In this part we want to find the pressure at which the minimum direct gap of Se (R-3) reaches 1.10 eV, within 0.03 eV. To answer this we ran calculations with LDA in GPAW 26.7.0. Before these calculations, the crystal structures had been relaxed with HSE06+D3. Only the settings 0, 1.5, 3 and 4.5 GPa were possible for the runs.

The first run, at 0 GPa, gives 1.56 eV. The value from the first run, at the extreme setting, was too high. With only one direction left to go, we moved on to 1.5 GPa. This run gave 1.26 eV. Drawing a straight line through the last two results puts the target near 2.3 GPa, so we ran the closest available setting, 3 GPa, and got 1.10 eV. That lies within the tolerance of the target, so no more runs are needed.